The question is which of 11 crystals of space group P3m1 reaches a shear modulus of 76 GPa, with a tolerance of 3 GPa. PET-OMAD-S calculations in UPET test one candidate at a time. Each candidate's mean nearest-neighbour distance is known from earlier calculations and appears in the following table.

<table>
<tr><th>candidate</th><th>mean nearest-neighbour distance (Å)</th></tr>
<tr><td>Al4SbAs3</td><td>2.4861</td></tr>
<tr><td>Zn2Hg2TeS3</td><td>2.4355</td></tr>
<tr><td>AlGa3In2N6</td><td>1.9623</td></tr>
<tr><td>Ga2In4Sb5P</td><td>2.6629</td></tr>
<tr><td>ZrNbCN</td><td>2.2315</td></tr>
<tr><td>Bi8Se3S</td><td>2.9868</td></tr>
<tr><td>Ga3AlN4</td><td>1.9253</td></tr>
<tr><td>Ti8V2C3N3</td><td>2.1782</td></tr>
<tr><td>ScAl2Ga3N6</td><td>1.9346</td></tr>
<tr><td>Al3In3PN5</td><td>2.0114</td></tr>
<tr><td>MgZn2O3</td><td>1.9703</td></tr>
</table>

For crystals of space group P3m1, earlier results show that the shear modulus is mostly lower when the mean nearest-neighbour distance is larger, so the next candidate is chosen with that in mind. The search starts with Al3In3PN5, which gives 25 GPa. Since the value is too low, Ga3AlN4 follows, with its smaller mean nearest-neighbour distance of 1.9253 Å. The result is 104 GPa. By a straight line through the last two results, the target lies at a mean nearest-neighbour distance of roughly 1.9558 Å. Next is AlGa3In2N6 (1.9623 Å), with a result of 76 GPa. The answer is AlGa3In2N6, with 76 GPa, after three runs.